Screening crystals that contain phosphorus for their c-axis lattice thermal conductivity at 300 K

The task here is to find, among 10 crystals that contain phosphorus, a crystal whose c-axis lattice thermal conductivity at 300 K is 18.2 W/(m K) within 2.0 W/(m K). Each candidate is calculated in turn with PET-OMAD-S in UPET. Earlier calculations provide the Debye temperature of every candidate. These values are collected in the following table.

```
candidate    structure  elastic Debye temperature (K)
Ba2PCl            R-3m                          199.2
K4BeP2            R-3m                          200.0
BPO4               I-4                          690.6
NaPN2            I-42d                          785.5
SrZn2P2          P-3m1                          376.8
B3PN2            I-4m2                         1392.9
BPS4               I-4                          436.3
BPSe4              I-4                          230.5
GaAlP2             R3m                          423.2
Al2Ga4As3P3       P3m1                          365.0
```

Among crystals that contain phosphorus, a higher Debye temperature mostly goes with a higher c-axis lattice thermal conductivity at 300 K, as earlier results show. This tells us which candidates to try first.

1. We begin with BPO4, whose c-axis lattice thermal conductivity at 300 K comes out at 40.1 W/(m K).
2. Since the value is too high, we choose BPS4, which has a lower Debye temperature of 436.3 K. The calculation yields 17.0 W/(m K).

This is close enough to the target of 18.2 W/(m K), so this is the crystal we set out to find.